## Search for the strain along [0001] under uniaxial stress that gives Zr3TaAl2C2 (P3m1) a target transverse strain

At which strain along [0001] under uniaxial stress does Zr3TaAl2C2 (P3m1) have a transverse strain of 0.325 %? A deviation of up to 0.040 % is accepted. The search uses PBE calculations run in VASP 6.6.1. Runs are possible only at the following settings: -1.5, -0.75, +0.75 and +1.5 %.

A first run at -0.75 % gives 0.202 %.

The current value is too low. It is known that a crystal that is stretched in one direction usually shrinks across it. The next setting is chosen on that basis. The run uses -1.5 %. It gives 0.407 %. Between -1.5 % and -0.75 % there is no further setting. Their results enclose the target of 0.325 %. Each result is outside the tolerance. The nearest is -1.5 %. It gives 0.407 %. The target would be reached at about -1.20 % on a straight line.